Among 8 crystals that contain hafnium, I looked for one with a minimum direct gap of 1.55 eV, within 0.10 eV, calculating one at a time with OFR2 in VASP 6.6.1.

For each candidate, the mean nearest-neighbour distance is known from previous calculations:

| candidate | mean nearest-neighbour distance (Å) |
|---|---|
| HfZn2SiO6 (R3) | 1.861 |
| HfS2 (Pca2_1) | 2.506 |
| HfSe2 (Pca2_1) | 2.624 |
| Ba2HfTiO6 (Fm-3m) | 2.169 |
| HfO2 (Pca2_1) | 2.052 |
| HfSiO4 (I4_1/amd) | 1.711 |
| HfAlAu (half-Heusler) | 2.688 |
| Hf4PdPt3Ge4 (P-43m) | 2.631 |

To choose, I relied on what earlier results show for crystals that contain hafnium: where the mean nearest-neighbour distance is larger, the minimum direct gap is mostly smaller. The first candidate was Ba2HfTiO6, and its minimum direct gap came out as 2.57 eV. The value was above the target. Going to a larger mean nearest-neighbour distance meant HfS2, at 2.506 Å, which gave 1.56 eV. This one fits, and the search ended after two runs.